For InFe2O4 (R-3m), the goal is a volume per atom of 12.01 Å³, with a tolerance of 0.03 Å³. The setting to vary is the biaxial strain in the (0001) plane, and each run is a PBEsol calculation in VASP. The available runs cover -3, -1.5, 0, +1.5 and +3 % and nothing in between.

The search opens at -3 %, where the result is 11.50 Å³. It is known that stretching a crystal usually gives it more volume. With the current value too low, the search moves to -1.5 % and obtains 11.66 Å³. Treating the change between the last two runs as linear, we expect the target near +1.8 %. The run at +1.5 %, the nearest available, gives 12.00 Å³. The value meets the target of 12.01 Å³ within the tolerance. The search is complete after three runs.